Here we look for a strain along [001] under uniaxial stress that brings the mean nearest-neighbour distance of Ni3P (I-4) to 2.2089 Å. The tolerance is 0.0005 Å. The runs use r2SCAN in VASP. The calculations can be done at -2.4, -1.2, 0, +1.2 and +2.4 %. No other settings are available.

The first try is at 0 %, and it gives 2.2100 Å. The last value was too high. Since stretching a crystal usually moves its atoms apart, the right move is toward −1.2 %. The result there is 2.2076 Å. The target of 2.2089 Å is bracketed by −1.2 % and 0 %, which are neighbouring settings. Both results still fall outside the tolerance. We report 0 % as the closest, with 2.2100 Å. If we draw a straight line between the two results, the target sits at about −0.6 %.